This memo reports a search for the biaxial strain in the (0001) plane at which AlBN2 (P3m1) has a volume per atom of 8.14 Å³, to within 0.01 Å³. All runs use LDA in SIESTA. Only the following settings can be checked: -0.75, 0, +0.75 and +1.5 %.

First, at 0 %: 8.04 Å³. The value so far is too low. Since stretching a crystal usually gives it more volume, the next run moves to +0.75 %, which gives 8.14 Å³. The result meets the target (8.14 Å³) within tolerance. Search complete.